We sought the biaxial strain in the (001) plane at which the minimum direct gap of GaInP2 (P-4m2) reaches 0.987 eV, within 0.009 eV. The minimum direct gap was calculated with PBEsol+D3(BJ) in GPAW. Structural relaxation had been done with PBEsol before these calculations. Only -2.4, -1.2, 0, +1.2 and +2.4 % are available as settings for the runs.

Starting at 0 %, we obtain 0.965 eV. Since the result is too low, we tried -1.2 % to see the trend. It gives 1.011 eV. The search ended without a setting that meets the tolerance. The results for the neighbouring settings -1.2 % and 0 % bracket the target of 0.987 eV, yet both miss it. 0 % comes closest, at 0.965 eV. A linear fit between the two points crosses the target at about -0.6 %.